Search among crystals of space group Pm-3m for a target elastic constant C11

Task: find which of 8 crystals of space group Pm-3m has an elastic constant C11 of 208 GPa, within 2 GPa. The elastic constant C11 is calculated for one candidate at a time with vdW-DF-cx in SIESTA.

Earlier calculations give the following values of volume per atom for the candidates.

```
candidate,volume per atom (Å³)
Ba3PbO,32.190
MgSc3C,19.259
S,17.062
Si,16.411
Sn,28.891
Ca3PbO,22.334
Sc3CdC,18.438
Sr3PbO,26.995
```

In earlier results for crystals of space group Pm-3m, volumes per atom and elastic constants C11 mostly moved in opposite directions: a larger volume per atom, a lower elastic constant C11. This trend guides the selection here.

Starting with MgSc3C, the calculated elastic constant C11 is 132 GPa.

Too low. Moving to a smaller volume per atom, Si (16.411 Å³) is calculated and yields 208 GPa.

Si gives 208 GPa, which is within tolerance. The search is complete after two runs.